Picking a crystal by its surface energy from films that contain aluminium

One of 15 films that contain aluminium is wanted whose surface energy is 1.9 J/m² within 0.1 J/m². The surface energy comes from PET-OMat-S+D3(BJ) runs in UPET 0.3.1, one crystal per run. Table: mean nearest-neighbour distance of each candidate, from earlier calculations.

```
candidate,crystal structure,film,mean nearest-neighbour distance (Å)
AlIn3P4(11-20),P3m1,4.1 Å,2.4366
Sc2AlN3(001),Immm,9.2 Å,2.0544
AlIn4As5(100),I-4m2,4.3 Å,2.5685
ScAlN2(10-10),R-3m,4.3 Å,1.9389
Al6SbAs5(10-10),P31m,18.3 Å,2.4607
Y3AlN4(11-20),R-3m,6.7 Å,2.0971
Al2Ga2InP5(11-20),R3m,5.9 Å,2.3611
AlB3As2P2(010),Cm,5.1 Å,2.0210
Al2Ga2InSb5(11-20),R3m,8.8 Å,2.6803
Al5P4N(100),Imm2,3.7 Å,2.1105
AlGaInN3(11-20),P3m1,9.1 Å,1.9414
Al2Ru(001),Fddd,11.0 Å,2.5414
GaAlSb2(11-20),R3m,11.0 Å,2.6560
LaAlO3(100),I4/mcm,5.4 Å,1.9517
AlInSe3(11-20),R3c,13.3 Å,2.4995
```

In earlier results for films that contain aluminium, mean nearest-neighbour distances and surface energies mostly move in opposite directions: a larger mean nearest-neighbour distance, a lower surface energy. The selection follows this trend.

1. The first candidate is AlB3As2P2(010), with a surface energy of 1.3 J/m².
2. Since that is too low, AlGaInN3(11-20), with a smaller mean nearest-neighbour distance of 1.9414 Å, is next. Result: 1.9 J/m².

The crystal fits the target 1.9 J/m². The search is finished.